The aim is to find the biaxial strain in the (0001) plane at which Ga4In4Se7S (P3m1) reaches a strain normal to the plane of -0.43 %, to within 0.10 %. We use SevenNet-l3i5+D3(BJ) calculations, run in SevenNet. We can only run the calculation at -1.5, -0.75, +0.75 and +1.5 %.

To begin with, we calculate at -0.75 % and get 0.50 %. With the value too high at this point, the physics helps: a crystal that is stretched in a plane usually gets thinner across it. Following that, the next setting is +1.5 %, which gave -0.97 %. Following a straight line through the last two runs, the target falls at about +0.67 %. So the next run is at +0.75 %, the nearest available setting, giving -0.49 %. That falls within the tolerance, which finishes the search after three runs.